# A target longitudinal speed of sound among crystals of space group R3

We have 11 crystals of space group R3 and want the one whose longitudinal speed of sound is 7.65 km/s, within 0.08 km/s. Each candidate gets its own SevenNet-0+D3(BJ) calculation in SevenNet 0.13.0, one after another.

Each candidate's mean nearest-neighbour distance is already known from earlier calculations, and the table below lists them:

| candidate | mean nearest-neighbour distance (Å) |
|---|---|
| Mg2TiSiO6 | 1.861 |
| Cd2SiGeO6 | 1.903 |
| Mg2ZrSiO6 | 1.886 |
| Mg2HfSiO6 | 1.887 |
| AlGa2InO6 | 1.940 |
| LiTa2AuO6 | 2.011 |
| Mg2SiSnO6 | 1.889 |
| MgCdSn2O6 | 2.079 |
| LaY2ScO6 | 2.196 |
| AlInO3 | 1.953 |
| AlGaIn2O6 | 1.969 |

For crystals of space group R3, earlier results show that the mean nearest-neighbour distance and the longitudinal speed of sound mostly move in opposite directions, with a larger mean nearest-neighbour distance going along with a lower longitudinal speed of sound, and that guides the search.

1. The first candidate is LiTa2AuO6, with a longitudinal speed of sound of 4.02 km/s.
2. Since that is too low, Mg2ZrSiO6, with a smaller mean nearest-neighbour distance of 1.886 Å, is next. Result: 7.69 km/s.

So the search stops here, since this crystal is the one we were after, found after two runs.